# Targeting a prescribed mean nearest-neighbour distance of AlNiRu2 (Heusler) via the pressure

Calculations with PBEsol (VASP 6.6.1) are used to find the pressure that brings the mean nearest-neighbour distance of AlNiRu2 (Heusler) to 2.5128 Å, within 0.0010 Å. Calculations are available only at the following settings: 0, 2, 4, 6 and 8 GPa.

The first setting, 0 GPa, yields 2.5382 Å. It is known that pressure usually brings the atoms closer together. As the value so far is too high, the search moves to 2 GPa, which gives 2.5314 Å. A straight line through the last two runs reaches the target at about 7.5 GPa. The nearest available setting, 8 GPa, gives 2.5127 Å. This meets the target of 2.5128 Å within tolerance, and the search stops.